The task is to find a crystal with an ionisation energy of 7.213 eV, within 0.030 eV. There are 12 films that contain gallium to choose from. We calculate them one by one with PBEsol in GPAW. Before these calculations, all structures had been relaxed with r2SCAN. Below is the band gap of each candidate, as found in earlier calculations.

```
candidate	crystal structure	film	band gap (eV)
Ga3InSb2As2(11-20)	P3m1	4.3 Å	1.496
GaBP2(11-20)	R3m	3.5 Å	1.549
AlGa2P3(100)	C2	17.3 Å	1.103
Ga2InAs2P(100)	Imm2	8.1 Å	1.188
AlGa4P5(100)	Imm2	3.9 Å	2.009
Al2GaAsP2(010)	Imm2	5.9 Å	0.376
GaIn3P4(010)	Cm	10.2 Å	1.381
Ga2O3(100)	C2/m	6.0 Å	2.159
Ga6As5P(010)	Cm	11.9 Å	0.942
Ga2AsN(11-20)	P3m1	5.4 Å	0.569
AlGa2Sb2As(11-20)	P3m1	6.4 Å	0.192
Al2Ga2AsP3(010)	Cm	9.8 Å	0.935
```

Among films that contain gallium, a larger band gap mostly goes with a higher ionisation energy. Earlier results show this. It guides our choice.

We begin with Ga2InAs2P(100) and obtain 5.084 eV. The value is below the target. Next comes Ga2O3(100), whose band gap is larger at 2.159 eV. The result is 7.197 eV. So this is the crystal we were looking for.